# Setting the mean nearest-neighbour distance of KMgH3 (cubic perovskite) by varying the biaxial strain in the (001) plane

We determine the biaxial strain in the (001) plane at which KMgH3 (cubic perovskite) has a mean nearest-neighbour distance of 2.163 Å. The tolerance is 0.001 Å. Calculations use PBE+D3 as implemented in SIESTA. Calculations are available only at -0.75, 0, +0.75 and +1.5 %.

We begin with 0 %, which gives 2.175 Å. The current result is too high. It is known that stretching a crystal usually moves its atoms apart. This points to −0.75 %, which yields 2.163 Å. It matches 2.163 Å within the tolerance. The search ends after two runs.